A search among crystals that contain aluminium for a prescribed Debye temperature

Using MACE 0.3.16 at the MACE-MPA-0 level, we calculate the Debye temperature of 12 crystals that contain aluminium one at a time until a value of 234 K, within 20 K, is found. The candidates are listed below together with their volume per atom, as obtained in earlier calculations.

| candidate | volume per atom (Å³) |
|---|---|
| Mg2AlCuS4 (I-42m) | 20.9 |
| CsAlSe2 (Fd-3m) | 39.8 |
| Hf2Al3Pd (R-3m) | 17.2 |
| La3Al2FeO9 (P4/mmm) | 11.5 |
| Al2GaBAs4 (Pmm2) | 21.1 |
| La2AlFeO6 (Fm-3m) | 11.6 |
| AlAgPbTe4 (I-4) | 35.6 |
| MgZnAl4Te8 (F-43m) | 28.7 |
| Al2GaInSb4 (Pmm2) | 31.3 |
| NbAl10W (P312) | 15.4 |
| LaScAl2O6 (P-3m1) | 12.0 |
| Al2Ga3InSb6 (P31m) | 30.8 |

In the case of crystals that contain aluminium, earlier work shows that a larger volume per atom is largely associated with a lower Debye temperature, and the search is steered accordingly. The initial calculation, for La2AlFeO6, returns a Debye temperature of 564 K. The result is above the target, so Al2Ga3InSb6, with a larger volume per atom of 30.8 Å³, is calculated next and gives 233 K. As this matches the target within the tolerance, the crystal sought has been found and the search terminates.